To find which of 11 crystals that contain gadolinium reaches a density of 7.704 g/cm³ (within 0.200 g/cm³), candidates were run one by one with PBEsol in VASP 6.6.1.

Listed below is the mean atomic mass of each candidate, known in advance.

| candidate | structure | mean atomic mass (u) |
|---|---|---|
| GdIr3 | Cu3Au type | 183.5 |
| GdGa3O6 | Cm | 46.2 |
| Gd2AuSb4 | P-4m2 | 142.6 |
| LaGdO3 | P3m1 | 68.8 |
| GdFe2 | cubic Laves | 89.6 |
| Gd2YO2 | I4/mmm | 87.1 |
| GdZnTl | P6_3/mmc | 142.3 |
| Gd2O3 | R-3c | 72.5 |
| GdYGe2 | Amm2 | 97.9 |
| BaGdSi4 | Immm | 67.8 |
| GdMg2Ni9 | R-3m | 61.2 |

For crystals that contain gadolinium, earlier results link a higher mean atomic mass to a higher density in most cases. The choice of candidates follows that trend.

First up is Gd2O3, at 8.038 g/cm³. That is too high, so a crystal with a lower mean atomic mass is next: LaGdO3, with a mean atomic mass of 68.8 u. It gives 7.662 g/cm³. That matches the target of 7.704 g/cm³, and the search ends after two runs.